Which strain along [0001] under uniaxial stress brings the minimum direct gap of Si3N4 (P6_3/m) to 4.495 eV, within 0.030 eV? Calculations with LDA, done in CP2K, settle this. The structures used here come from a relaxation with PBE. That step came first. Only the settings -1.6, -0.8, 0, +0.8 and +1.6 % can be computed.

The search starts at 0 %. The result is 4.250 eV. The value is too low. One run does not show the direction. A second run at -1.6 % gives 4.484 eV. This is within the tolerance. The search ends.